The runs below search 11 films that contain magnesium for one whose ionisation energy is 6.804 eV, allowing 0.100 eV either way. Each run covers one candidate and uses HSE06@PBE in GPAW. The geometries were not relaxed with the method used for the values here, but with PBEsol. For each candidate, the band gap is already known from previous calculations. These values are listed below.

| candidate | crystal structure | film | band gap (eV) |
|---|---|---|---|
| MgS(110) | rock salt | 11.0 Å | 2.80 |
| MgWO4(001) | P2/c | 7.4 Å | 4.64 |
| MgZr2O5(001) | Cmcm | 10.4 Å | 5.32 |
| Mg2CdO3(010) | Immm | 6.7 Å | 3.35 |
| MgZn2Te3(11-20) | P3m1 | 6.5 Å | 2.45 |
| Mg2ZnO3(10-10) | P-3m1 | 5.2 Å | 2.86 |
| MgF2(110) | rutile | 13.1 Å | 8.24 |
| Mg2HgTe2Se(100) | Imm2 | 9.0 Å | 2.24 |
| MgZnTe2(11-20) | R3m | 4.4 Å | 3.39 |
| MgTaNbO6(100) | P-42_1m | 9.5 Å | 4.87 |
| MgSiAs2(110) | I-42d | 6.3 Å | 0.94 |

Among films that contain magnesium, earlier results suggest that a larger band gap mostly goes with a higher ionisation energy. The search uses this to choose the next candidate. First, MgF2(110) is calculated. Its ionisation energy is 10.769 eV. That is above the target. The next candidate therefore has a smaller band gap: MgZnTe2(11-20), at 3.39 eV, which gives 6.149 eV. A linear estimate from the last two results places the target near a band gap of 4.08 eV. The closest remaining candidate is MgWO4(001), at 4.64 eV. It gives 8.121 eV. The search ends here without a match. Judging by the results so far and by the rule that guided the search, the wanted crystal should have a band gap between 3.39 eV and 4.64 eV, but none of the untried candidates lies in that range. The closest result was that of MgZnTe2(11-20), at 6.149 eV.